The task is to find the pressure at which V3Si (Pm-3n) has a density of 6.287 g/cm³, within 0.020 g/cm³. The runs use PBEsol in the unnamed plane-wave code. Runs can be done only at 0, 3, 6, 9 and 12 GPa.

To begin, 3 GPa is tried, giving 6.063 g/cm³.

So far the result is too low, and pressure raises the density. This points to 6 GPa as the next setting. It gives 6.144 g/cm³.

By a linear estimate from the last two runs, the target lies near 11.3 GPa. The closest setting available, 12 GPa, gives 6.298 g/cm³.

The search therefore ends here, after three runs, with a result close enough to 6.287 g/cm³.